Calculations with HSE06@PBE in GPAW are used to determine the biaxial strain in the (001) plane at which the band gap of Zn3CdTe2S2 (P-4m2) equals 1.617 eV, within 0.005 eV. The crystal structures had been relaxed with PBE before these calculations were made. The settings at which a calculation may be performed are restricted to -1.6, -0.8, 0, +0.8 and +1.6 %.

At 0 %, the calculation yields 1.583 eV. The value falls short of the target, but one run does not show which way to go. A further run at +0.8 % is made, and 1.603 eV is obtained. The linear estimate from the last two runs is about +1.36 %. Since +1.6 % is the nearest available setting, it is chosen, and it gives 1.627 eV. The search is ended without success. Although 1.617 eV is bracketed by the results for +0.8 % and +1.6 %, both lie outside the tolerance. The best available setting is +1.6 %, with 1.627 eV, while interpolation suggests that the target would be reached at about +1.27 %.